Search among crystals of three elements for a given elastic constant C33

I am looking for a crystal among 12 crystals of three elements whose elastic constant C33 is 460 GPa, give or take 20 GPa. Each candidate is calculated separately with PET-OMAD-S in UPET 0.3.1. From earlier calculations I already have the volume per atom of every candidate. They are listed here.

| candidate | volume per atom (Å³) |
|---|---|
| TaNbW2 (P4/mmm) | 16.53 |
| Sn4PbSe5 (I4/mmm) | 26.72 |
| TiTa2Al (P4/mmm) | 16.77 |
| AlBO3 (R-3c) | 7.94 |
| Mg4TlSb (R-3m) | 25.67 |
| YRu3B2 (P6/mmm) | 12.84 |
| TiCdSb2 (R3m) | 26.04 |
| GaSbP6 (R3m) | 18.84 |
| Mg2Cd3Ag3 (P-6m2) | 18.36 |
| ZrTiN2 (P-6m2) | 10.52 |
| Ta2Nb3P5 (R-3m) | 15.99 |
| W3Mo5N8 (P-6m2) | 9.90 |

Earlier results for crystals of three elements show that those with a larger volume per atom mostly have a lower elastic constant C33. This relation guides the choice among the candidates.

1. For TiCdSb2, the first candidate, I get 67 GPa.
2. The value lies below the target, which points to a smaller volume per atom. The next candidate is YRu3B2, with 12.84 Å³, and it yields 381 GPa.
3. Linear estimate from the last two results: a volume per atom of about 9.52 Å³. Nearest remaining candidate: W3Mo5N8, with 9.90 Å³. Result: 664 GPa.
4. A straight line through the last two results puts the target at a volume per atom of about 12.02 Å³. Of the remaining candidates, ZrTiN2 comes nearest (10.52 Å³), and it gives 511 GPa.

I stopped the search at this point. According to the results so far and the rule that guided the selection, a suitable crystal would need a volume per atom between 10.52 Å³ and 12.84 Å³. No remaining candidate on my list meets that condition. The nearest I reached was 511 GPa, for ZrTiN2, over four runs in total.